**Search among crystals of two elements for a target band gap**

The target was a band gap of 2.51 eV, within 0.30 eV, among 12 crystals of two elements. Calculations used HSE06 in Quantum ESPRESSO 7.5, one candidate at a time. All structures were taken from prior relaxations with LDA. For all candidates, the mean atomic mass was known beforehand:

| candidate | structure | mean atomic mass (u) |
|---|---|---|
| Na2S | antifluorite | 26.01 |
| Li2S | antifluorite | 15.31 |
| NaF | rock salt | 20.99 |
| SiO2 | Fd-3m | 20.03 |
| NaF | P6_3/mmc | 20.99 |
| Ag2S | antifluorite | 82.60 |
| TiO2 | Fd-3m | 26.62 |
| BP | zinc blende | 20.89 |
| NaF | zinc blende | 20.99 |
| AlP | zinc blende | 28.98 |
| AlN | wurtzite | 20.49 |
| CsAu | CsCl type | 164.94 |

Earlier data on crystals of two elements linked a higher mean atomic mass with a smaller band gap in most cases. This relation, limited to crystals of two elements, directed the search.

1. Candidate 1, NaF (zinc blende), gave a band gap of 7.87 eV.
2. Since the value exceeded the target, Ag2S was chosen for its higher mean atomic mass of 82.60 u. Its result was 0.00 eV.
3. Since the value fell short of the target, AlP was chosen for its lower mean atomic mass of 28.98 u. Its result was 2.32 eV.

After three runs, AlP gave 2.32 eV, meeting the target of 2.51 eV.